We have been determining, by calculation with LDA in the unnamed code, which biaxial strain in the plane normal to [001] gives GaCuSe2 (chalcopyrite) a volume per atom of 21.12 Å³ to within 0.02 Å³. Only the settings 0, +0.75, +1.5, +2.25 and +3 % were available for runs, and no values between them have been computed.

The search opened with a run at +0.75 %, which gave 20.91 Å³.

Since stretching a crystal usually gives it more volume, and the value found so far was too low, the search shifted to +2.25 %, where the result was 21.13 Å³.

That is close enough to the target of 21.12 Å³, and no further runs were needed.